I wanted to find which of 12 crystals of the CsCl type has an elastic constant C12 of 25 GPa, within 6 GPa, calculating the elastic constant C12 for one candidate at a time with optB88-vdW in SIESTA 5.4.2. Earlier calculations provide the volume per atom for all candidates. I list them here.

```
candidate  volume per atom (Å³)
ZnNi                       11.9
TiRu                       14.7
LiMg                       20.2
TiPt                       16.0
AlCu                       13.6
AlRu                       13.8
LaMg                       30.7
LaCd                       29.7
NiSn                       16.3
MgAg                       18.3
AlCo                       11.7
LaAg                       27.3
```

Among crystals of the CsCl type, earlier results indicate that a larger volume per atom usually comes with a lower elastic constant C12. This tells me which candidate to try.

I started with ZnNi and obtained 168 GPa.

Since the value exceeds the target, I took LaCd, whose volume per atom is larger at 29.7 Å³. The result was 49 GPa.

To bring the value down, I picked LaMg, with a larger volume per atom (30.7 Å³), and got 28 GPa.

This is the crystal the search was meant to find, and no further candidates need checking.